## Screening crystals of space group Cm that contain tin for a target maximum zone-centre phonon frequency without LO shift

Among 13 crystals of space group Cm that contain tin, we look for one whose maximum zone-centre phonon frequency without LO shift lies within 20.0 cm⁻¹ of 182.9 cm⁻¹. The calculations use MACE at the MACE-MPA-0 level, one candidate at a time. For all candidates, the mean atomic mass is available in advance:

| candidate | mean atomic mass (u) |
|---|---|
| NiPd2Sn4 | 106.62 |
| Si3Ge3Sn2 | 67.45 |
| SnPb2Te2Se | 144.55 |
| Y2GeSnO7 | 43.74 |
| Al2Cd3SnO8 | 45.56 |
| Si3Sn2C5 | 38.17 |
| Si5GeSn2 | 56.31 |
| ZrSi5SnC5 | 34.20 |
| Ni3Sn2Sb2 | 93.86 |
| NbSn3Se2S6 | 66.61 |
| GeSnO3 | 47.87 |
| Ge7Sn5 | 91.83 |
| Si7Ge8Sn | 56.02 |

For crystals of space group Cm that contain tin, earlier calculations indicate that a lower maximum zone-centre phonon frequency without LO shift mostly accompanies a higher mean atomic mass. The candidates are ranked accordingly.

The search starts with Si3Sn2C5. Its maximum zone-centre phonon frequency without LO shift comes out at 747.5 cm⁻¹. Since the value is too high, Ni3Sn2Sb2 is tried next because of its higher mean atomic mass of 93.86 u. Its result is 218.6 cm⁻¹. As the value exceeds the target, a crystal with a higher mean atomic mass is chosen next. This is NiPd2Sn4, at 106.62 u, and the result is 191.0 cm⁻¹. With this result inside the tolerance, the crystal sought has been found.